The surface energy of GaBP2 (P-4m2) should come to 0.807 J/m², within 0.007 J/m². Calculations in Quantum ESPRESSO 7.5 with PBE show at which thickness of a film with (100) faces this happens. Runs are possible only at 5.3, 8.8, 12.3 and 15.8 Å.

The first run, at 8.8 Å, gives 0.886 J/m². The value is too high. To learn which way it moves, we run at 5.3 Å as well and obtain 0.987 J/m². The last step went the wrong way, so the next run lies on the other side, at 15.8 Å. It gives 0.810 J/m². This lies within the tolerance, so the search ends after three runs.